Which of 11 crystals that contain hafnium attains a mean nearest-neighbour distance of 2.086 Å, within a tolerance of 0.020 Å? Candidates are calculated in turn, at the SevenNet-l3i5 level in SevenNet.

The table below gives the mean atomic mass of each candidate, which is known in advance.

```
candidate           mean atomic mass (u)
Hf2CN (P-6m2)                      95.75
HfO2 (rutile)                      70.16
HfCo6Ge6 (P6/mmm)                  74.45
Hf2Ti2Si3Ge (Pm)                   76.20
HfNbO4 (I4_1md)                    55.90
Ba2HfPbO6 (I4/m)                   75.63
ZrHf2NbO8 (Amm2)                   55.76
ZrHf4O10 (C2/m)                    64.34
BaCaHf2O6 (Pm)                     63.04
ZrHfSn2O6 (P4/mmm)                 60.31
ZrHf3O8 (P-4m2)                    62.89
```

For crystals that contain hafnium, previous results indicate that the mean nearest-neighbour distance tends to be larger when the mean atomic mass is higher. This tendency informs which candidate is tried.

First in line is Hf2CN, with a calculated mean nearest-neighbour distance of 2.288 Å. Being too high, the result points towards a lower mean atomic mass. The choice falls on Hf2Ti2Si3Ge (76.20 u), which gives 2.547 Å. The calculation for Hf2Ti2Si3Ge runs counter to the rule of thumb and takes the result further from the target. Clearly, the mean atomic mass is not the whole story, and the search continues. The next candidate, HfNbO4, has a lower mean atomic mass, namely 55.90 u, since the last result was too high. Its value is 2.046 Å. Being too low, the result points towards a higher mean atomic mass. The choice falls on ZrHf3O8 (62.89 u), which gives 2.071 Å. This is the crystal that was sought, and the search ends after four runs.